This search goes through 11 crystals that contain oxygen, calculating one minimum direct gap at a time with evGW@r2SCAN in VASP, until one comes within 0.2 eV of 3.7 eV. The structures used here come from an earlier relaxation with HSE06, not with the method of the present calculations.

We already have the mean atomic mass for all candidates, as listed below.

| candidate | mean atomic mass (u) |
|---|---|
| HfCd4SiO8 (P2/m) | 56 |
| LaAlCu2O4 (C2/m) | 45 |
| HfTiO4 (I-4m2) | 48 |
| GeO2 (P4_12_12) | 35 |
| ScAgO2 (R-3m) | 46 |
| ScInO3 (Pmn2_1) | 42 |
| ScAuO2 (R-3m) | 68 |
| Ta3NbO10 (Cm) | 57 |
| ZrTiO4 (I-4m2) | 34 |
| Y2ScAlO6 (C2/m) | 35 |
| Sr3CdO4 (Pm-3m) | 55 |

We can narrow the search with a trend seen in earlier results for crystals that contain oxygen: those with a higher mean atomic mass mostly have a smaller minimum direct gap. The first candidate is GeO2, with a minimum direct gap of 7.6 eV. Too high. The next choice is Ta3NbO10, with a higher mean atomic mass of 57 u, and it yields 3.8 eV. Since this is close enough to 3.7 eV, we have found the crystal and stop here after two runs.